### Locating the biaxial strain in the (001) plane at which Ti2N (I4_1/amd) attains a given strain normal to the plane

To establish the biaxial strain in the (001) plane that gives Ti2N (I4_1/amd) a strain normal to the plane of -0.851 % (tolerance 0.200 %), a series of r2SCAN calculations was performed with the unnamed plane-wave code. Runs are available at -3, -1.5, +1.5 and +3 % and at no other settings.

The first calculation, at -1.5 %, gave 0.850 %. The current result was too high, and given that a crystal that is stretched in a plane usually gets thinner across it, the appropriate next setting was +3 %. This run returned -1.871 %. The last two results, joined by a straight line, point to about +1.3 %. A calculation at the nearest available setting, +1.5 %, gave -0.905 %. With -0.905 % at +1.5 %, the target was met. In total, three runs were required.